For Ta2NbVC4 (Pmm2), we look for the strain along [100] under uniaxial stress at which the mean nearest-neighbour distance equals 2.165 Å within a tolerance of 0.001 Å. The answer is found by running r2SCAN+rVV10 calculations in VASP at several settings. Runs can be carried out at -2.25, -1.5, -0.75 and 0 % and at no other settings.

The search begins at 0 %, where the result is 2.176 Å. The value so far was too high, and since stretching a crystal usually moves its atoms apart, the search moved to −0.75 %, which gave 2.172 Å. A linear estimate from the last two runs places the target near −2.06 %, so the next run is made at the nearest available setting, −2.25 %. It yields 2.165 Å. With this the search was complete, since the result is within the tolerance.

Each run mentioned in this section appears in the table below, arranged in the order of execution.

| strain (%) | mean nearest-neighbour distance (Å) |
|---|---|
| 0 | 2.176 |
| −0.75 | 2.172 |
| −2.25 | 2.165 |